Which strain along [001] under uniaxial stress brings the Fermi velocity of Ir2RuW (Pmm2) to 5.060 ×10⁵ m/s, within 0.008 ×10⁵ m/s? Calculations with PBEsol in Quantum ESPRESSO can answer this. The available settings are limited to -1, 0, +1 and +2 %, so the answer has to be taken from among these.

At 0 %, the calculation gives 5.008 ×10⁵ m/s.
Too low, but with only one run the direction is unknown. A run at +2 % gave 5.115 ×10⁵ m/s.
Drawing a straight line through the two most recent points puts the target near +1.0 %, so the next run is at +1 %, the closest setting available, and it yields 5.065 ×10⁵ m/s.
That is close enough to the target of 5.060 ×10⁵ m/s, and the search concludes after three runs.